Using Quantum ESPRESSO with PBEsol, we change the pressure for CaSn2PbO6 (P4/mmm) until its lattice parameter c lies within 0.010 Å of 7.950 Å. Runs can be done only at 0, 5, 10, 15 and 20 GPa.

At 5 GPa, the first result is 8.018 Å. The value so far is too high. Since pressure usually shortens the lattice parameters, the next setting is 15 GPa, which gives 7.890 Å. The linear estimate from the last two runs is about 10.3 GPa, so the next run is at 10 GPa, the closest available setting: 7.950 Å. The result is close enough to 7.950 Å, and the search ends here.